This record addresses the following question: which of 13 films that contain silicon has an ionisation energy of 4.88 eV, within 0.10 eV? The ionisation energy is calculated for one candidate at a time with HSE06 in VASP 6.6.1. The crystal structures were relaxed beforehand with PBEsol.

Values of band gap from earlier calculations are available for all candidates and are shown here.

| candidate | crystal structure | film | band gap (eV) |
|---|---|---|---|
| CaMgSi(001) | Pnma | 8.2 Å | 0.507 |
| SiGe3Cl(010) | – | 13 Å, H-capped, Cl at the surface | 0.966 |
| Sc2TiSiO7(010) | Cm | 13.0 Å | 5.584 |
| Si5Ge(100) | Imm2 | 7.8 Å, H-capped | 1.923 |
| Si4GeSn(010) | Cm | 4.0 Å, H-capped | 2.824 |
| SiGeSn(001) | C2/m | 16.0 Å, H-capped | 1.224 |
| Mg6SiSn2(001) | Immm | 21.0 Å | 0.472 |
| TiSiC2(11-20) | R3m | 6.3 Å | 1.577 |
| Si2N2O(110) | Cmc2_1 | 9.4 Å | 5.142 |
| Si3Ge(11-20) | P3m1 | 7.7 Å, H-capped | 2.366 |
| Si5Sn(11-20) | P3m1 | 7.9 Å, H-capped | 1.816 |
| SiSnC(11-20) | P3m1 | 3.6 Å | 1.767 |
| ThSiO4(110) | – | 13 Å, O at the surface | 5.923 |

Earlier results for films that contain silicon show that those with a larger band gap mostly have a higher ionisation energy. This guides the choice of the next candidate.

The first calculation, for Mg6SiSn2(001), yields 4.16 eV.

Since the result is below target, SiGeSn(001) is chosen for its larger band gap of 1.224 eV. It gives 4.92 eV.

With this result the target of 4.88 eV is met within the tolerance, and this crystal is therefore the answer.